It was to be determined which of 12 crystals that contain zinc has an effective electron mass of 0.367 mₑ within 0.020 mₑ. Candidates were calculated one after the other using VASP at the PBE+U level. The calculations were based on structures relaxed in advance with PBEsol.

The table below gives the minimum direct gap of each candidate, as obtained in earlier calculations.

```
candidate          minimum direct gap (eV)
ZnBe3Se2S2 (R3m)                      2.91
NaScZn4N4 (P2/m)                      1.39
Zn2Cd2TeSe3 (Pm)                      0.91
Ca3ZnF8 (Cmmm)                        6.31
Zn2Pb2TeSe3 (Pm)                      1.11
HfZnO3 (R32)                          3.91
KZnInH6 (P-6m2)                       1.78
Mg2Zn3CdO6 (P3m1)                     1.87
ZnS (P6_3mc)                          2.58
ScZnInO4 (R3m)                        2.23
Mg3Zn2O5 (C2/m)                       3.57
KLaZnH6 (P3m1)                        1.68
```

Earlier results for crystals that contain zinc show that those with a larger minimum direct gap mostly have a larger effective electron mass. This is used to guide the choice of candidates. The search was started with Zn2Cd2TeSe3. Its effective electron mass was found to be 0.090 mₑ. Since the last result was too low, a candidate with a larger minimum direct gap was taken. For HfZnO3 (3.91 eV), 0.379 mₑ was obtained. The target of 0.367 mₑ is thus met within the tolerance, and the search is concluded after two runs.